My target is a density of 7.820 g/cm³ for Ni3PtSi4 (Pm), with a tolerance of 0.020 g/cm³. I vary the pressure and calculate each setting with PBE in VASP. For this question I am limited to the settings 0, 2.5, 5 and 7.5 GPa, and I cannot place runs between them.

My first calculation was at 0 GPa. The result is 7.700 g/cm³.

The value so far was too low. Since pressure raises the density, I moved to 5 GPa, on the side this points to, and obtained 7.919 g/cm³.

The linear estimate from the last two runs is about 2.7 GPa. At 2.5 GPa, the nearest setting I can use, the result is 7.812 g/cm³.

This meets the target within the tolerance, so I concluded the search after three runs.